The task is to find, among 8 crystals that contain hafnium, a crystal whose band gap lies within 0.03 eV of 1.71 eV. Candidates are calculated one after the other with PBE0@PBE in GPAW 26.7.0. The calculations start from structures that had been relaxed beforehand with PBE+D3(BJ). For every candidate, the mean atomic mass is known in advance. The values are as follows.

```json
[
  {"candidate": "HfSeS", "structure": "Cm", "mean atomic mass (u)": 97},
  {"candidate": "HfSeS", "structure": "C2/m", "mean atomic mass (u)": 97},
  {"candidate": "HfSeS", "structure": "Pm", "mean atomic mass (u)": 97},
  {"candidate": "Zr2HfSe6", "structure": "R-3", "mean atomic mass (u)": 93},
  {"candidate": "Hf4Se7S", "structure": "Cm", "mean atomic mass (u)": 108},
  {"candidate": "ZrHfS6", "structure": "Pm", "mean atomic mass (u)": 58},
  {"candidate": "HfS2", "structure": "CdI2 type", "mean atomic mass (u)": 81},
  {"candidate": "ZrHf3S8", "structure": "P-3m1", "mean atomic mass (u)": 74}
]
```

Since earlier results for crystals that contain hafnium show that those with a higher mean atomic mass mostly have a smaller band gap, the mean atomic mass of each candidate offered a guide to where its band gap would lie. For the first candidate, ZrHf3S8, the calculated band gap is 2.31 eV. The result lies above the target. The next candidate therefore has a higher mean atomic mass: HfSeS (Cm), at 97 u, which gives 1.94 eV. This is too high, so a crystal with a higher mean atomic mass is next: Hf4Se7S, whose mean atomic mass is 108 u. It gives 1.70 eV. Hf4Se7S meets the target with 1.70 eV, after three runs.